Here 10 crystals of space group P4/mmm are screened for a density of states near the Fermi level of 0.33 states/eV per atom, with a tolerance of 0.02 states/eV per atom, by calculating one candidate after the other with rev-vdW-DF2 in Quantum ESPRESSO. For all candidates the mean atomic mass is known in advance, as shown in the following table.

```
candidate  mean atomic mass (u)
Cd4Se3S                    89.8
TaNbMo2                   116.4
Hg3SnS4                   106.1
CsGaO2                     58.7
Cd2TeSe                   107.8
WGeO4                      53.4
ZnCu2WO4                   55.0
TaNbRu2                   119.0
CdSiF6                     31.8
LiInO2                     38.4
```

In earlier results for crystals of space group P4/mmm, those with a higher mean atomic mass have mostly had a higher density of states near the Fermi level as well, and this guides the choice here.

1. For the first candidate, Cd4Se3S, the calculated density of states near the Fermi level is 0.26 states/eV per atom.
2. As the result lies below the target, the search continues with Hg3SnS4, where the mean atomic mass is higher at 106.1 u, and obtains 0.26 states/eV per atom.
3. The value falls short, so the next choice is TaNbRu2, whose mean atomic mass of 119.0 u is higher. Its result is 0.90 states/eV per atom.
4. The last two results, joined by a straight line, suggest a mean atomic mass of about 107.5 u. That makes Cd2TeSe the next choice, with 107.8 u, and it returns 0.33 states/eV per atom.

That matches the target of 0.33 states/eV per atom, and the search ends after four runs.